## Searching crystals that contain copper for a target elastic constant C12

Among 9 crystals that contain copper, one with an elastic constant C12 of 65 GPa is sought, within 4 GPa. The candidates are calculated one by one with PET-OMat-S in UPET. Previously calculated values of the formation energy are shown below. Each row is one candidate.

| candidate | formation energy (eV/atom) |
|---|---|
| TiCuAgW (P4mm) | 0.23 |
| Ni2Cu3Ag3 (P-6m2) | 0.27 |
| CoCu3 (P6_3/mmc) | 0.18 |
| Al2Cu5Rh (R-3m) | -0.23 |
| Li3Cu3AsP (P3m1) | -0.36 |
| CoCuRu2 (P-6m2) | 0.22 |
| Cu6PtRh (P-6m2) | -0.04 |
| Mg2AlCuSe4 (I-42m) | -0.93 |
| BaAlCuH6 (F-43m) | -0.15 |

Candidates are chosen with one trend in mind. In earlier results for crystals that contain copper, those with a higher formation energy mostly show a higher elastic constant C12.

The search starts with TiCuAgW. The result is 179 GPa. The value exceeds the target. The search moves to a lower formation energy. Mg2AlCuSe4 has -0.93 eV/atom and gives 44 GPa. The result is below the target. The next candidate should have a higher formation energy. That is Li3Cu3AsP, at -0.36 eV/atom, which gives 65 GPa. This crystal is the one that was searched for.